We want to find the biaxial strain in the (0001) plane that brings the mean nearest-neighbour distance of HgPbTe2 (R3m) to 2.915 Å, give or take 0.002 Å, using MACE-MPA-0+D3(BJ) in MACE. Runs can be done at 0, +1.2, +2.4 and +3.6 %, but not at any setting in between or beyond.

The first run, at 0 %, gives 2.899 Å.

The value we have is too low, and we know that stretching a crystal usually moves its atoms apart. That points us to +1.2 %. This run gives 2.914 Å.

That meets the target of 2.915 Å. The search is complete after two runs.